Calculations with PET-OMAD-S in UPET 0.3.1 are used to find the strain along [010] under uniaxial stress at which the density of Ni3PtSi4 (Cmc2_1) equals 7.89 g/cm³ to within 0.01 g/cm³. Only -1.6, -0.8, 0, +0.8 and +1.6 % are available as settings for the runs.

The initial calculation is made at 0 % and returns 7.93 g/cm³. The result so far is too high, and stretching a crystal usually lowers its density. On that basis the search continues with +0.8 %, which returns 7.91 g/cm³. The last two runs, joined by a straight line, point to roughly +1.60 %. Run at +1.6 %: 7.89 g/cm³. That meets the target of 7.89 g/cm³ within the set tolerance, so no further runs are needed.